## Finding the strain along [1-100] under uniaxial stress at which AuPd (R-3m) reaches a target density

At which strain along [1-100] under uniaxial stress does the density of AuPd (R-3m) reach 15.11 g/cm³, within 0.01 g/cm³? We answer this with PBE calculations in VASP 6.6.1. The choice is limited to -1.2, 0, +1.2 and +2.4 %. A run at a setting in between is not possible.

We start at 0 %. The result is 15.18 g/cm³.

So far the result is too high. Because stretching a crystal usually lowers its density, the next setting is +1.2 %. It gives 15.14 g/cm³.

A straight line through the last two runs reaches the target at about +2.1 %. The nearest available setting is +2.4 %. It gives 15.09 g/cm³.

So none of the available settings works. The results for the neighbours +1.2 % and +2.4 % enclose 15.11 g/cm³, yet both lie outside the tolerance. The nearer one is +2.4 %, with 15.09 g/cm³. A straight line through both results reaches 15.11 g/cm³ near +1.9 %.

The following table collects the runs described above. The first run made is at the top.

```
strain (%)  density (g/cm³)
0                     15.18
1.2                   15.14
2.4                   15.09
```